At which strain along [001] under uniaxial stress does the mean nearest-neighbour distance of TiVSi2 (Cmmm) reach 2.564 Å, within 0.003 Å? This is answered with MACE-MPA-0 calculations in MACE 0.3.16. The available settings are limited to -1.5, 0, +1.5 and +3 %.

The first run, at 0 %, gives 2.527 Å. The value is too low. Since stretching a crystal usually moves its atoms apart, the next setting is +3 %, which gives 2.563 Å. This meets the target of 2.564 Å within tolerance, so no further runs are needed.